Which of 11 crystals of space group I-42m has an effective hole mass of 0.52 mₑ, within 0.05 mₑ? We calculate the effective hole mass one candidate at a time with mBJ in VASP. The crystal structures were relaxed beforehand with r2SCAN. Earlier work has given us the minimum direct gap for all candidates, shown in the following table.

<table>
<tr><th>candidate</th><th>minimum direct gap (eV)</th></tr>
<tr><td>LiLaTi2O6</td><td>3.02</td></tr>
<tr><td>Zn2AlAgSe4</td><td>2.37</td></tr>
<tr><td>In4AsP3</td><td>1.28</td></tr>
<tr><td>NaZn2AlTe4</td><td>2.28</td></tr>
<tr><td>BaHfAl2O6</td><td>4.85</td></tr>
<tr><td>SrHfAl2O6</td><td>4.80</td></tr>
<tr><td>Zn2AlAuTe4</td><td>1.68</td></tr>
<tr><td>Zn2AlAgTe4</td><td>2.09</td></tr>
<tr><td>CaHfAl2O6</td><td>4.74</td></tr>
<tr><td>ScTi2AuO6</td><td>1.30</td></tr>
<tr><td>NaLaHf2O6</td><td>4.24</td></tr>
</table>

Among crystals of space group I-42m, a larger minimum direct gap has mostly gone with a larger effective hole mass in earlier results, which helps us decide what to try. The first candidate is In4AsP3, with an effective hole mass of 0.21 mₑ. With the result below the target, the next choice is Zn2AlAgTe4, which has a larger minimum direct gap of 2.09 eV. Its result is 0.45 mₑ. Drawing a straight line through the two latest results suggests a minimum direct gap of about 2.33 eV. The closest remaining candidate is Zn2AlAgSe4 (2.37 eV), which gives 0.73 mₑ. A linear estimate from the last two results points to a minimum direct gap near 2.16 eV. Among those left, NaZn2AlTe4 is closest with 2.28 eV, and its result is 0.50 mₑ. That lies close enough to 0.52 mₑ, so this is the crystal the search was meant to find.